### Controlling the band gap of VCoSi (half-Heusler) by biaxial strain in the (001) plane

The question is at which biaxial strain in the (001) plane the band gap of VCoSi (half-Heusler) reaches 0.69 eV, within 0.01 eV. Calculations with r2SCAN in Quantum ESPRESSO 7.5 answer it. The calculations rest on structures relaxed earlier with PBEsol. Calculations are available only at -3, -2, -1 and 0 %, so the answer must be chosen from these settings.

A first calculation at -1 % yields 0.73 eV. This is too high, and one run does not show which way to go, so a second run follows at -3 %. It gives 0.58 eV.

From a linear estimate based on the last two runs, the target should lie near -1.5 %. The run at -2 %, the nearest available setting, gives 0.66 eV. Neither -2 % nor -1 % reaches 0.69 eV within the tolerance, although their results enclose it and the two settings are neighbours. The better of them is -2 %, giving 0.66 eV. A straight line between their results meets the target at about -1.6 %.

All runs discussed so far are collected in the following table in chronological order.

```
strain (%)	band gap (eV)
-1	0.73
-3	0.58
-2	0.66
```